### Memo: biaxial strain in the (001) plane needed to reach a target volume per atom for Ba2RuPbO6 (P4/mmm)

Target: a volume per atom of 14.50 Å³ for Ba2RuPbO6 (P4/mmm), within 0.05 Å³. The setting varied is biaxial strain in the (001) plane, and the volume per atom is calculated with PBEsol using GPAW 26.7.0. Runs are available only at -2.4, -1.2, 0, +1.2 and +2.4 %.

At +1.2 %, the starting point, the result is 14.78 Å³. Current result: too high. It is known that stretching a crystal usually gives it more volume. That points to 0 %, which gives 14.53 Å³. That is within tolerance of the target, so the search stops here.